## Search for the biaxial strain in the (001) plane that gives SiGeO4 (Pmn2_1) a target band gap

The question is at which biaxial strain in the (001) plane the band gap of SiGeO4 (Pmn2_1) reaches 2.77 eV, within 0.02 eV. Calculations with PBEsol in Quantum ESPRESSO answer it. The set of accessible settings is limited to 0, +0.8, +1.6 and +2.4 %.

At 0 %, the first run gives 2.91 eV.

The first run used a setting at one end of the range. Its result was too high. Only settings on one side now remain. The next run uses +0.8 %. It gives 2.78 eV.

The condition is fulfilled. No further runs are needed.